Screening crystals of space group C222 by band gap

Which of 10 crystals of space group C222 has a band gap of 2.834 eV, within 0.200 eV? The band gap is calculated with PBE in ABINIT, one candidate at a time. The mean atomic mass of each candidate is already known and is listed below.

| candidate | mean atomic mass (u) |
|---|---|
| ZrHfGe2O8 | 45.25 |
| WMo2Si6 | 60.47 |
| NbV2Si6 | 40.37 |
| Si2GeO6 | 24.98 |
| ZrHf2TiO8 | 52.01 |
| Ti2NbSi6 | 39.68 |
| Zr2GeO6 | 39.01 |
| Ta2NbSi6 | 69.26 |
| Si2SnO6 | 30.10 |
| Ga3In3As4P2 | 76.27 |

For crystals of space group C222, earlier data suggest the mean atomic mass and the band gap mostly move in opposite directions: a higher mean atomic mass usually means a smaller band gap. This steers the search. Candidate one is Si2GeO6, and it gives 4.501 eV. The result is above the target. Moving to a higher mean atomic mass, we try Zr2GeO6 (39.01 u), which gives 4.514 eV. Here the rule of thumb fails: Zr2GeO6 lands further from the target. Mean atomic mass is clearly only part of the picture. The search continues. Since the value exceeds the target, the next candidate should have a higher mean atomic mass. This is ZrHf2TiO8, at 52.01 u, which yields 3.000 eV. That is a match, which ends the search after three runs.